The runs below search 9 films with (10-11) faces for one whose minimum direct gap is 2.727 eV, allowing 0.100 eV either way. Each run covers one candidate and uses PBEsol in VASP. Previous calculations provide the mean nearest-neighbour distance of each candidate. They are summarised in the table below.

\begin{tabular}{lrrr}
\hline
candidate & crystal structure & film & mean nearest-neighbour distance (Å) \\
\hline
BeF2(10-11) & P6\_222 & 13.3 Å & 1.52 \\
SrCd2As2(10-11) & P-3m1 & 6.8 Å & 2.74 \\
NaNbO3(10-11) & R-3 & 8.9 Å & 1.96 \\
GaSiO3(10-11) & P-31m & 10.1 Å & 1.77 \\
SrZn2Sb2(10-11) & P-3m1 & 10.4 Å & 2.76 \\
SrCd2Sb2(10-11) & – & 7 Å, Sr at the surface & 2.93 \\
AlGaO3(10-11) & R-3 & 8.1 Å & 1.81 \\
TiO2(10-11) & P3\_221 & 3.9 Å & 1.87 \\
CaCd2Sb2(10-11) & – & 7 Å, Ca at the surface & 2.92 \\
\hline
\end{tabular}

Among films with (10-11) faces, earlier results suggest that the minimum direct gap mostly falls as the mean nearest-neighbour distance rises. The search uses this to choose the next candidate.

GaSiO3(10-11) is calculated first, with a result of 3.241 eV.

Too high, so the next choice is TiO2(10-11), whose mean nearest-neighbour distance is larger (1.87 Å). The result is 2.675 eV.

This crystal meets the target of 2.727 eV, which ends the search.